# Search over the strain along [110] under uniaxial stress for a desired volume per atom of SnO2 (rutile)

This search looks for the strain along [110] under uniaxial stress that brings the volume per atom of SnO2 (rutile) to 12.01 Å³, with a tolerance of 0.01 Å³, using HSE06 calculations run in the unnamed code. The available settings for this search are -0.8, 0, +0.8 and +1.6 %, so the answer has to be taken from these alone.

At +0.8 %, the starting point, the result is 12.09 Å³.
With the value too high, the choice of the next setting follows from the fact that stretching a crystal usually gives it more volume. Accordingly, -0.8 % is tried next, and it yields 11.95 Å³.
From a straight line through the latest two values, the target falls at roughly -0.11 %. Running the nearest setting, 0 %, gives 12.02 Å³.
The result is close enough to the target of 12.01 Å³, and the search stops after three runs.